Question: at which pressure does SnSiO4 (R-3m) reach a mean nearest-neighbour distance of 1.658 Å, to within 0.002 Å? The answer comes from SevenNet-0 calculations run in SevenNet. We only have calculations at 0, 2, 4 and 8 GPa, so those are the settings to choose from.

We start at 4 GPa, which gives 1.675 Å. The value so far is too high. Since pressure usually brings the atoms closer together, the next setting to try is 8 GPa, which gives 1.659 Å. That result is within the tolerance, which ends the search.